**Search over shear strain between [11-20] and [1-100] for a prescribed band gap of Al3SbAs2 (P3m1)**

This section describes a search for the shear strain between [11-20] and [1-100] at which the calculated band gap of Al3SbAs2 (P3m1) equals 1.023 eV within 0.020 eV. All runs used HSE06@PBE as implemented in GPAW. Prior to these calculations, the geometries were optimised with PBE. Runs are available at 0, +2.25, +4.5 and +6.75 % and at no other settings.

The initial setting of 0 % results in 1.238 eV. Since the first run was made at an extreme setting and the value obtained was too high, the remaining settings all lie on one side. Of these, +2.25 % is the next, and it gives 1.134 eV. The last two values, joined by a straight line, point to about +4.7 %. Since +4.5 % is the closest available setting, it was used next and gives 1.014 eV. With the target of 1.023 eV now matched within the tolerance, the search ends after three runs.